# Searching crystals of space group I4mm for a given volume per atom

Using PBE in SIESTA, we go through 12 crystals of space group I4mm one at a time, looking for a volume per atom of 13.0 Å³ within 0.4 Å³.

The mean atomic mass is already known for every candidate, as listed below.

\begin{tabular}{lr}
\hline
candidate & mean atomic mass (u) \\
\hline
YGaInN3 & 53 \\
Cu2AuPdSn2 & 111 \\
MoSiC & 45 \\
Ba4ICl3F4 & 72 \\
CoPtRuSi6 & 58 \\
RbLaIrO4 & 69 \\
TaSbO5 & 55 \\
CsLaIrO4 & 75 \\
NiPt3Si4 & 95 \\
NaLaIrO4 & 60 \\
BaInNi2Ge & 88 \\
KLaIrO4 & 62 \\
\hline
\end{tabular}

For crystals of space group I4mm, earlier results suggest a simple rule: a higher mean atomic mass mostly means a larger volume per atom. We follow it here.

Starting with Cu2AuPdSn2, we get 18.0 Å³. Above the target, so we choose BaInNi2Ge, whose mean atomic mass of 88 u is lower, and obtain 22.0 Å³. For BaInNi2Ge, the value went the wrong way despite the rule of thumb. Clearly the mean atomic mass does not decide everything, and the search continues. Since the result is above the target, we pick MoSiC, with a lower mean atomic mass of 45 u. Result: 11.9 Å³. A straight line through the last two results puts the target at a mean atomic mass of about 50 u. Of those left, YGaInN3 comes nearest (53 u), and it gives 13.0 Å³. That is within the tolerance, so the search is over.